### Screening films with (10-10) faces for a given maximum atomic spin moment

Using PBE in VASP, calculate the maximum atomic spin moment of 8 films with (10-10) faces one by one until one comes to 1.0 μB within 0.1 μB.

Table of densities of states near the Fermi level for the candidates, taken from earlier calculations:

```
candidate        crystal structure                     film  DOS within 0.2 eV of the Fermi level (states/eV per atom)
Co4Rh(10-10)                     –  11 Å, Rh at the surface                                                       1.03
Cr3Sb2As(10-10)                  –  10 Å, As at the surface                                                       0.54
Ti3TeS2(10-10)                   –   8 Å, Te at the surface                                                       0.99
CrSe(10-10)              NiAs type                    6.5 Å                                                       0.38
NiPd5(10-10)                 P-3m1                    7.2 Å                                                       1.86
MnNiTe2(10-10)               P-3m1                    3.5 Å                                                       0.70
CrSb(10-10)              NiAs type                   13.9 Å                                                       0.51
Mn3CdTe4(10-10)              P-3m1                    7.3 Å                                                       0.59
```

Past results for films with (10-10) faces: where the density of states near the Fermi level is higher, the maximum atomic spin moment is mostly smaller. Choosing candidates on that basis. For Mn3CdTe4(10-10), taken first, the calculated maximum atomic spin moment is 3.9 μB. Going to a higher density of states near the Fermi level because the value is too high: NiPd5(10-10), density of states near the Fermi level 1.86 states/eV per atom, result 0.9 μB. This crystal meets the target of 1.0 μB. Search ended after two runs.